**Screening crystals of space group I-4m2 for a chosen elastic constant C11**

I go through 12 crystals of space group I-4m2 one by one, calculating the elastic constant C11 with SevenNet-l3i5 in SevenNet, until one is within 20.00 GPa of 92.43 GPa.

From earlier calculations I already have the formation energy of each candidate:

```
candidate    formation energy (eV/atom)
Hg5Te4Se                        -0.1759
ZrHf2NbN4                       -1.5769
Si2Ge3Pb                         0.1227
HfCoNiSi2                       -0.7666
Al2GaSbAs2                      -0.3185
ZrSi2SnO8                       -2.5683
HfSi2SnO8                       -2.6217
Zr2HfNbN4                       -1.5478
Al3Ga2In2P7                     -0.4589
FeCoB2                          -0.4042
CoCuPt2                         -0.0843
TiSi2SnO8                       -2.4145
```

For crystals of space group I-4m2, earlier results suggest that the elastic constant C11 is mostly lower where the formation energy is higher. I pick candidates on that basis.

1. The first crystal I calculate is FeCoB2, with an elastic constant C11 of 319.70 GPa.
2. That is above the target. I move to a higher formation energy and take Si2Ge3Pb (0.1227 eV/atom), which gives 104.32 GPa.

That is the one. I stop here.